Goal: find which of 12 crystals that contain germanium has a minimum direct gap of 2.049 eV, within 0.100 eV. The minimum direct gap is calculated for one candidate at a time with LAK in VASP. Relaxation was done separately, with LDA, ahead of these calculations. Each candidate is listed with its mean atomic mass, which is already known.

| candidate | structure | mean atomic mass (u) |
|---|---|---|
| PbGeO3 | Cm | 65.57 |
| Ge3N4 | Fd-3m | 39.13 |
| HfSiGeSnO8 | P-1 | 43.83 |
| SiGeSn2O8 | Cmm2 | 38.84 |
| HfSiGePbO8 | P-1 | 51.20 |
| SiGe3 | R3m | 61.49 |
| GeSn | wurtzite | 95.67 |
| SiGe5N8 | Pm | 35.95 |
| MgIn2GeO6 | P-6m2 | 42.26 |
| Mg2GeSnO6 | R3 | 33.59 |
| Si5GeN8 | Pm | 23.22 |
| Cs2GeCl6 | Fm-3m | 61.24 |

Among crystals that contain germanium, a higher mean atomic mass has mostly gone with a smaller minimum direct gap in earlier results, so that guides which candidate to try. PbGeO3 is calculated first and gives 0.923 eV. That is below the target, so the next candidate should have a lower mean atomic mass: HfSiGePbO8, whose mean atomic mass is 51.20 u. It gives 2.020 eV. The search ends here, with this crystal as the answer.